**Biaxial strain in the (0001) plane needed for a given density in Mg5Zn3O8 (R3m)**

Which biaxial strain in the (0001) plane gives Mg5Zn3O8 (R3m) a density of 4.736 g/cm³, to within 0.007 g/cm³? SevenNet-0 runs in SevenNet 0.13.0 settle this. Runs are possible only at the following settings: -1, -0.5, 0, +0.5 and +1 %.

A first run at −0.5 % yields 4.705 g/cm³. The result so far is too low. As stretching a crystal usually lowers its density, the search moves to −1 %, which yields 4.740 g/cm³.

The result is close enough to 4.736 g/cm³, and the search is complete after two runs. For exactly 4.736 g/cm³, interpolation between runs gives about −0.943 %.